### Crystals of space group Cm: looking for a given volume per atom

Out of 11 crystals of space group Cm, we want one whose volume per atom comes to 34.843 Å³, with a tolerance of 0.800 Å³. The volume per atom is computed with SevenNet-0 in SevenNet, one candidate after another.

The table below lists the mean atomic mass of each candidate, which is already known.

| candidate | mean atomic mass (u) |
|---|---|
| Al3SbAs2 | 58.76 |
| SrZrO3 | 45.37 |
| AlGa | 48.35 |
| ZrHfTi2O8 | 41.12 |
| Li7AgO4 | 18.37 |
| Sn2Sb2Se5 | 97.31 |
| AlIn2Sb3 | 103.65 |
| Hf2Ti3C2N3 | 56.66 |
| NaCo5O3F5 | 32.90 |
| In4AsP3 | 78.39 |
| AlGa5Sb6 | 92.18 |

The choice is guided by what earlier results show for crystals of space group Cm: where the mean atomic mass is higher, the volume per atom is mostly larger as well.

For SrZrO3, the first crystal we try, the result is 15.480 Å³. We are below the target. The next crystal, AlIn2Sb3, has a higher mean atomic mass (103.65 u) and gives 34.392 Å³. This is the one we were looking for, found after two runs.